Among 14 crystals that contain oxygen, we want one with an elastic constant C33 of 397 GPa, give or take 20 GPa. The calculations use WC in SIESTA 5.4.2 and treat one candidate per run.

The following table gives the volume per atom for each candidate, as obtained in earlier calculations.

| candidate | volume per atom (Å³) |
|---|---|
| Zr2N2O (I4/mmm) | 17.69 |
| Na7AgO4 (R-3m) | 20.08 |
| SnO2 (P4_2/mnm) | 12.44 |
| Cu7AgO4 (R-3m) | 12.96 |
| Ba2CaB2O6 (R-3m) | 13.52 |
| NiO (P4_2/mmc) | 9.57 |
| Mg3Pb2As2O2 (I4/mmm) | 18.64 |
| Mg3Sn2As2O2 (I4/mmm) | 18.02 |
| HfO2 (rutile) | 12.41 |
| Mg3SO2 (P-3m1) | 12.12 |
| TiPb2O4 (I4/mmm) | 13.96 |
| BaLi2O2 (I4_1/amd) | 15.76 |
| Mg3SeO2 (P-3m1) | 13.03 |
| ZrO2 (P4_2/nmc) | 11.15 |

Among crystals that contain oxygen, a larger volume per atom has mostly gone with a lower elastic constant C33 in earlier results, and the search uses this to choose the next candidate. Our first calculation, for Na7AgO4, gives an elastic constant C33 of 50 GPa. The target lies above this result, so the search continues with SnO2, which has a smaller volume per atom of 12.44 Å³. It yields 389 GPa. That settles it after two runs: this crystal is the one we were looking for.